## Finding the pressure at which Hg2BiBr (R-3m) reaches a target volume per atom

For Hg2BiBr (R-3m), which pressure brings the volume per atom to 27.67 Å³? We accept a result within 0.20 Å³. Calculations are done with r2SCAN, using the unnamed plane-wave code. The setting is limited to a fixed set. It can take 0, 2, 4 and 6 GPa, and nothing in between.

At 0 GPa, the first run gives 30.22 Å³. So far the value is too high. Physics helps here: pressure lowers the volume per atom. The next run therefore uses 2 GPa and gives 28.72 Å³.

A straight line through the last two runs reaches the target at about 3.4 GPa. The nearest available setting is 4 GPa. It gives 27.55 Å³. The result lies within the tolerance, so the search is over.